We have 9 crystals of space group Pm and want the one whose mean nearest-neighbour distance is 2.39 Å, give or take 0.02 Å. Each candidate is calculated separately with MACE-MPA-0 in MACE 0.3.16.

The mean atomic mass is already known for every candidate, as listed below.

| candidate | mean atomic mass (u) |
|---|---|
| TaNbMo2As8 | 89 |
| VNi3Si4 | 42 |
| ZnCdO2 | 52 |
| Zn2CdSnO4 | 53 |
| Sc2AlGa3N6 | 34 |
| Ir4Si3Ge | 116 |
| PdPt3Si4 | 100 |
| NiPt3Si4 | 95 |
| Al2Ga2AsPN2 | 41 |

Among crystals of space group Pm, a higher mean atomic mass has mostly gone together with a larger mean nearest-neighbour distance in earlier results, and we can use that to pick candidates. First up is VNi3Si4, with a mean nearest-neighbour distance of 2.34 Å. Too low. A higher mean atomic mass should help, so Zn2CdSnO4 is next, with a mean atomic mass of 53 u, and it gives 2.06 Å. So Zn2CdSnO4 didn't follow the trend. Its result is further off, and the mean atomic mass is evidently not all that counts. We are below the target, so I chose PdPt3Si4, which has a higher mean atomic mass (100 u). The calculation gives 2.43 Å. Drawing a straight line through the last two points, the target sits near a mean atomic mass of 95 u. The closest remaining crystal is NiPt3Si4, at 95 u, which gives 2.39 Å. So this crystal is the one, found after four runs.